# Biaxial strain in the (001) plane as a means of setting the density of Zr2CN (C2/m)

The aim is to find the biaxial strain in the (001) plane that brings the density of Zr2CN (C2/m) to 6.744 g/cm³ with a tolerance of 0.020 g/cm³. Calculations are carried out at the r2SCAN level in VASP. The settings considered here are limited to 0, +1.2, +2.4 and +3.6 %.

The search begins at 0 %, where the value is 6.878 g/cm³. The result to date is too high. It is established that stretching a crystal usually lowers its density, so the search continues with +1.2 %, for which a value of 6.755 g/cm³ is obtained. This value meets the target within the tolerance, and no further calculations are required.